Our task is to find the share of Si replaced by Ga that brings the lattice parameter c of NbWSi4 (C2/m) to 6.5443 Å, within 0.0009 Å. Each trial is a calculation with PET-OMat-S, run in UPET. Runs can only be made at 0, 4.17, 8.33 and 12.5 %.

The first run, at 8.33 %, gives 6.5521 Å. The result is too high, but one point alone does not show the direction. A second run at 12.5 % gives 6.5541 Å. The direction was wrong. A run on the opposite side, at 4.17 %, gives 6.5439 Å. This is within the tolerance of the target, so the search ends after three runs.